The question for this part of the work was at what strain along [1-100] under uniaxial stress the volume per atom of Si3N4 (P6_3/m) comes to 10.82 Å³, within 0.01 Å³. We answered it with PBE calculations in Quantum ESPRESSO 7.5. Only the settings 0, +1.2, +2.4 and +3.6 % were available for runs, and no values between them have been computed.

We began at 0 % and obtained 10.64 Å³. Since stretching a crystal usually gives it more volume, and the value found so far was too low, the search shifted to +2.4 %, where the result was 10.76 Å³. A linear estimate from the latest two points places the target at roughly +3.6 %, and the run at the nearest setting, +3.6 %, returned 10.82 Å³. Since this is within the tolerance, the search was complete.

The following table gathers the runs covered so far and keeps them in the order in which they were done.

| strain (%) | volume per atom (Å³) |
|---|---|
| 0 | 10.64 |
| 2.4 | 10.76 |
| 3.6 | 10.82 |